We have 8 crystals that contain silicon. We want one with a minimum direct gap of 1.29 eV, give or take 0.10 eV. Each candidate is calculated separately with PBEsol+D3(BJ) in VASP 6.6.1. Keep in mind how the structures were prepared. They were relaxed earlier with r2SCAN.

Each candidate has a known mean atomic mass. The following table lists them.

```
candidate         mean atomic mass (u)
Zn2SiGeAs4 (I-4)                  66.4
Ca2SiO4 (I4/mmm)                  24.6
SiCN2 (Pmn2_1)                    17.0
BaSi2 (Pnma)                      64.5
SiBPN4 (R3)                       18.0
Zn2SiGeP4 (I-4)                   44.4
SnSiO4 (Cmmm)                     35.1
SiC (P6_3mc)                      20.0
```

The mean atomic mass is a good guide here. For crystals that contain silicon, earlier results show that a higher mean atomic mass mostly means a smaller minimum direct gap. We choose candidates with this in mind. Our first choice is SnSiO4. For it we obtain 2.15 eV. The result is above what we want. We turn to Zn2SiGeP4, which has a higher mean atomic mass of 44.4 u. Its calculation gives 1.31 eV. The result for Zn2SiGeP4 is 1.31 eV. That lies within the tolerance. The search ends here.